Which of these 10 crystals that contain phosphorus has a minimum direct gap of 1.3 eV, to within 0.1 eV? We work through them one at a time with MS2 in GPAW 26.7.0. The crystal structures were relaxed beforehand with PBE, not with the method used for these values.

The candidates and their known mean atomic mass are listed in the table below.

| candidate | mean atomic mass (u) |
|---|---|
| AlGaBP3 (P3m1) | 33.4 |
| Al3GaAs2P2 (Pmm2) | 45.3 |
| BaCd2P2 (P-3m1) | 84.8 |
| Na2Tl2PBr (P4mm) | 94.3 |
| Ga2AsP (Pmc2_1) | 61.3 |
| AlGa3As2P2 (Cm) | 56.0 |
| B2PN (R3m) | 16.7 |
| Ga4As3P (Amm2) | 66.8 |
| GaIn3P4 (P-43m) | 67.3 |
| GaPO4 (I-4) | 27.4 |

A useful guide for crystals that contain phosphorus: in earlier results, a higher mean atomic mass mostly came with a smaller minimum direct gap. We choose candidates with this in mind. Our first calculation is for Al3GaAs2P2: 1.8 eV. Too high. The next candidate is AlGa3As2P2, with a higher mean atomic mass of 56.0 u, and it gives 1.5 eV. The linear estimate says a mean atomic mass of about 63.1 u. We pick Ga2AsP, whose mean atomic mass of 61.3 u is the closest available, and obtain 1.3 eV. The result lies within the tolerance, so this crystal is the one we wanted.